The biaxial strain in the (001) plane at which HgH4C3NCl2 (P-1) reaches a target minimum direct gap

At which biaxial strain in the (001) plane does the minimum direct gap of HgH4C3NCl2 (P-1) come to 3.05 eV, within 0.01 eV? We determine this with r2SCAN+D3(BJ) in the unnamed code. Only the settings 0, +1, +2 and +3 % are open to calculation.

The first run, at +1 %, gives 3.09 eV. Since the result is too high and one run does not fix the direction, a second run follows at 0 %. It gives 3.05 eV. This is close enough to the target of 3.05 eV, which ends the search after two runs.